### Finding the biaxial strain in the (0001) plane at which Re (hcp) reaches a target volume per atom

To answer at which biaxial strain in the (0001) plane the volume per atom of Re (hcp) reaches 14.259 Å³ within 0.050 Å³, runs with EAM in LAMMPS are carried out. Within this work, runs are possible at -2.4, -1.2, 0, +1.2 and +2.4 % and at no other settings.

The first run, at −1.2 %, gives 14.474 Å³. It is known that stretching a crystal usually gives it more volume. With the present value too high, the next run therefore uses −2.4 %, which yields 14.236 Å³. With this value inside the tolerance, the search is complete after two runs. Interpolating between the runs gives about −2.28 % as the setting for exactly 14.259 Å³.